Locating a target maximum gap near the Fermi level among iron-doped crystals

The search concerns 9 iron-doped crystals, of which one with a maximum gap near the Fermi level of 0.848 eV (within 0.070 eV) is wanted. Each maximum gap near the Fermi level is calculated separately with HSE06 in the unnamed plane-wave code.

The distance to the site's neighbours of each candidate is known from earlier calculations and is listed below.

```
candidate    crystal structure                      defect  mean distance to neighbours (Å)
RhP2                    P2_1/c  Fe-doped, cell of 36 atoms                           2.2504
BN                    wurtzite  Fe-doped, cell of 72 atoms                           1.8117
Al2Ru                     Fddd  Fe-doped, cell of 48 atoms                           2.6037
Bi2SeO2                 I4/mmm  Fe-doped, cell of 25 atoms                           1.9670
BaSi2                     Pnma  Fe-doped, cell of 48 atoms                           2.5383
SiO2                     I-42d  Fe-doped, cell of 24 atoms                           1.7526
MgZn6Te2Se5                R3m  Fe-doped, cell of 42 atoms                           2.6285
Cu2ZnSnS4                I-42m  Fe-doped, cell of 32 atoms                           2.3598
GeO2                    P3_121  Fe-doped, cell of 27 atoms                           1.7615
```

For iron-doped crystals, a larger distance to the site's neighbours has mostly been found together with a smaller maximum gap near the Fermi level. The next candidate is chosen on this basis.

1. As the first candidate, Fe-doped Bi2SeO2 is calculated, and its maximum gap near the Fermi level comes out as 1.101 eV.
2. The value lies above the target. The next candidate, Fe-doped RhP2, has a larger distance to the site's neighbours (2.2504 Å) and yields 0.828 eV.

This crystal is therefore the one sought, and the search is ended.